## Reaching a chosen lattice parameter c in Ga5As3N2 (Imm2) by adjusting pressure

At which pressure does the lattice parameter c of Ga5As3N2 (Imm2) reach 4.9156 Å, within 0.0100 Å? To answer this, calculations with LDA in SIESTA 5.4.2 are run at several settings. Runs can be made at 0, 3, 6 and 12 GPa, but not at values in between or beyond these.

Starting at 3 GPa, we obtain 4.9761 Å. The result up to this point is too high. It is known that pressure usually shortens the lattice parameters, so the setting has to be shifted accordingly, and with 12 GPa the calculation gives 4.8083 Å. The linear estimate based on the two most recent runs is about 6.2 GPa. Since 6 GPa is the nearest setting available, we calculate there and find 4.9153 Å. This lies within the tolerance of the target, so the search ends here.